The target is a volume per atom of 30.6 Å³, within 0.7 Å³. The candidates are 9 crystals of space group P6_3/mmc. Each run uses MACE-MPA-0+D3(BJ) in MACE 0.3.16 on one candidate. The following table gives the mean atomic mass of each candidate, known beforehand.

| candidate | mean atomic mass (u) |
|---|---|
| InSe | 96.90 |
| SiO2 | 20.03 |
| SrMnO3 | 38.11 |
| SrTiO3 | 36.70 |
| NaCl | 29.22 |
| ScAlO3 | 23.99 |
| RbZnCl3 | 51.44 |
| Na2CO3 | 17.66 |
| ScHO2 | 19.49 |

For crystals of space group P6_3/mmc, earlier results link mean atomic mass and volume per atom. A higher value of one mostly comes with a higher value of the other. The choice of candidates follows this.

The first run is for SrTiO3. It gives 12.4 Å³. The value is below the target. The next candidate should have a higher mean atomic mass. InSe has 96.90 u, and it gives 30.4 Å³. The target of 30.6 Å³ is reached within the tolerance. This crystal is the answer, found after two runs.